Search of films that contain oxygen for a set value of electron affinity

The aim is to find which of 16 films that contain oxygen has an electron affinity of 2.24 eV, to within 0.10 eV. The electron affinity is calculated with WC in SIESTA 5.4.2, one candidate at a time. Before these calculations, the crystal structures were relaxed with r2SCAN.

Values of the band gap for all candidates, obtained in earlier calculations, are collected in the table below.

```
candidate       crystal structure    film  band gap (eV)
Sr2GaSbO6(100)               I4/m   5.5 Å           1.98
AlInO3(11-20)                 R3c   5.2 Å           1.64
NbVO4(110)                 I4_1md   4.7 Å           0.20
Li2TiO3(010)                 C2/c   8.6 Å           2.15
MgZnO2(010)                Pmc2_1   5.6 Å           2.29
ZrGeO4(001)                I4_1/a   7.9 Å           3.77
CuPbAsO4(001)                 P-1  15.0 Å           1.64
Mg4ZnO5(100)                 C2/m  17.2 Å           0.31
GaInO3(11-20)                 R3c   7.9 Å           1.37
Ba2YNbO6(110)               Fm-3m  11.9 Å           2.84
LiTaO3(11-20)                 R3c   7.8 Å           3.07
Al3GaO6(11-20)                R-3   9.8 Å           3.41
LaYO3(10-10)                  R32   5.2 Å           2.57
ScTaO4(010)                  P2/c  11.3 Å           3.94
SiO2(101)                P4_12_12  12.3 Å           5.99
MgTi2O5(001)                 Cmcm  15.0 Å           2.20
```

Previous work on films that contain oxygen shows that a larger band gap usually goes with a smaller electron affinity. Within films that contain oxygen, this serves as a guide when choosing which candidate to calculate.

First, Li2TiO3(010) is calculated, giving an electron affinity of 4.15 eV.

This is too high, so the next candidate has a larger band gap: ScTaO4(010), with 3.94 eV. It gives 2.82 eV.

The value is too high. A crystal with a larger band gap is taken next, SiO2(101) (5.99 eV), and gives 2.22 eV.

This crystal matches the target within the tolerance and is the one sought.